The question is which of 10 crystals of three elements has a band gap of 1.82 eV, within 0.07 eV. We calculate the band gap for one candidate at a time, with PW91 in Elk 10.4.9. Before these calculations, all structures were relaxed with PBE.

The following table gives the known mean atomic mass of the candidates.

| candidate | structure | mean atomic mass (u) |
|---|---|---|
| GaAlP2 | P3m1 | 40 |
| BaLiBi | P-6m2 | 118 |
| WSiGe | I4mm | 95 |
| AlCuPt | half-Heusler | 95 |
| AlInP2 | R3m | 51 |
| K4NaCl5 | R-3m | 36 |
| Ga2SbAs | P-4m2 | 84 |
| SrTiO3 | cubic perovskite | 37 |
| NbRuB | P-62m | 68 |
| Zr2HfAl | Heusler | 97 |

Previous results for crystals of three elements suggest a rule we can use here: a higher mean atomic mass mostly comes with a smaller band gap. We pick candidates accordingly. The first candidate is AlInP2. Its band gap comes out as 1.40 eV. The result is below the target. We therefore choose a candidate with a lower mean atomic mass, namely GaAlP2 (40 u), and obtain 1.51 eV. The value falls short of the target. A candidate with a lower mean atomic mass is K4NaCl5 (36 u), and its result is 4.98 eV. The result is above the target. We therefore choose a candidate with a higher mean atomic mass, namely SrTiO3 (37 u), and obtain 1.81 eV. This crystal is therefore the one we were looking for, and the search ends after four runs.